### Strain along [001] under uniaxial stress as a control on the volume per atom of Sc2AlInN4 (P2/m)

Calculations with PBE in VASP serve to locate the strain along [001] under uniaxial stress at which Sc2AlInN4 (P2/m) reaches a volume per atom of 11.35 Å³, within 0.01 Å³. The available settings were limited to 0, +0.75, +1.5 and +2.25 %.

The first run, at 0 %, gives 11.20 Å³. So far the result is too low, and because stretching a crystal usually gives it more volume, the search moves to +1.5 %. There the calculation gives 11.29 Å³.

Linear estimation from the last two runs gives about +2.50 %. At +2.25 %, the closest setting available, the result is 11.34 Å³. With this value inside the tolerance, the search stops after three runs.